At which biaxial strain in the (0001) plane does the strain normal to the plane of Zn5NiO6 (P3m1) come to 1.28 %, within 0.20 %? Calculations with PBEsol, carried out in VASP 6.6.1, are used to answer this. Only the settings -2, -1, +1 and +2 % are available for the runs.

A first run is made at +2 %. It gives −2.43 %.

It is known that a crystal that is stretched in a plane usually gets thinner across it. As the value so far is too low, the next setting lies on the side this indicates, and the run at −1 % gives 1.19 %.

This result is acceptable within the tolerance, which ends the search.